Setting the density of RuO4 (C2/c) by biaxial strain in the (001) plane

We looked for the biaxial strain in the (001) plane that brings the density of RuO4 (C2/c) to 3.548 g/cm³ (tolerance 0.005 g/cm³), calculating with PET-MAD-S 1.6+D3(BJ) in UPET. We can carry out calculations at -1, 0, +1 and +2 %, and at no other settings.

A first calculation at 0 % yields 3.614 g/cm³. The value so far is too high. Since stretching a crystal usually lowers its density, the next run uses +2 %, which gives 3.547 g/cm³.

That is within the tolerance of the target, so the search stops here. Interpolated between the runs, +1.97 % would give 3.548 g/cm³ exactly.